A crystal with the wanted formation energy, picked from crystals that contain hafnium

We want a crystal with a formation energy of -2.557 eV/atom, within 0.100 eV/atom, from a list of 12 crystals that contain hafnium. Method: SevenNet-0, program: SevenNet, one candidate per run.

Earlier calculations give the mean nearest-neighbour distance for all candidates, collected in this table.

```
candidate           mean nearest-neighbour distance (Å)
BaSrHfSnO6 (Pmmm)                                  2.25
Hf2Ni (I4/mcm)                                     2.69
HfPtS4 (P-4m2)                                     2.45
HfGeO4 (Cmmm)                                      1.95
Hf3Co3SiGe2 (P-6)                                  2.52
HfTaC2 (R-3m)                                      2.27
Zr3Hf5Si8 (C2)                                     2.59
ZrHfO4 (Pmmm)                                      2.11
Hf2Ti3NbN6 (Cm)                                    2.15
HfTi2WC4 (C2/m)                                    2.18
HfTaIn2Si2 (P-3m1)                                 2.80
Ba2HfTiO6 (P4/mmm)                                 2.20
```

Among crystals that contain hafnium, a larger mean nearest-neighbour distance mostly goes with a higher formation energy in earlier results. We use that to guide the choice. First candidate: Hf2Ti3NbN6, with a formation energy of -1.668 eV/atom. The last result is above the target, so the search moves to a smaller mean nearest-neighbour distance. HfGeO4, with 1.95 Å, gives -2.564 eV/atom. This is the crystal we were looking for, found after two runs.